Calculations with r2SCAN in the unnamed code are used to find the uniaxial strain along z that brings the minimum direct gap of BP (zinc blende) to 3.41 eV, within 0.01 eV. Calculations are available only at the following settings: 0, +0.5, +1, +1.5, +2, +2.5 and +3 %.

Starting at 0 %, the value comes out as 3.60 eV. Because the first setting lay at the limit of the range and the value came out too high, only one side is left to search. The run at +1 % gives 3.53 eV. A straight line through the two latest runs gives about +2.71 %. Rounded to the nearest setting, +2.5 %, the run yields 3.43 eV. By a linear estimate, the target lies at about +2.80 %. The next run uses the nearest available setting, +3 %, and gives 3.40 eV. The target of 3.41 eV is thus met within the tolerance, and the search stops here.